## Finding the pressure at which AlGa2B3N6 (R3) has the desired band gap

The aim is to find the pressure at which the band gap of AlGa2B3N6 (R3) comes to 2.54 eV, within 0.05 eV. Calculations with HSE06@PBE in GPAW 26.7.0 are used for this. The crystal structures had been relaxed beforehand with a different method, rev-vdW-DF2. Only the settings 0, 1.5, 3 and 6 GPa are available for runs.

The initial run at 0 GPa gives a value of 3.51 eV.

The first value, obtained at the extreme setting, exceeds the target. Only one side is left open, and the next run, with 1.5 GPa, gives 3.17 eV.

A straight line through the last two runs reaches the target at about 4.3 GPa. The nearest setting available is 3 GPa, which gives 2.94 eV.

By a linear estimate from the last two runs, the target lies near 5.6 GPa. The closest available setting, 6 GPa, gives 2.57 eV.

The result lies within the tolerance of the target value, so the search is complete after four runs.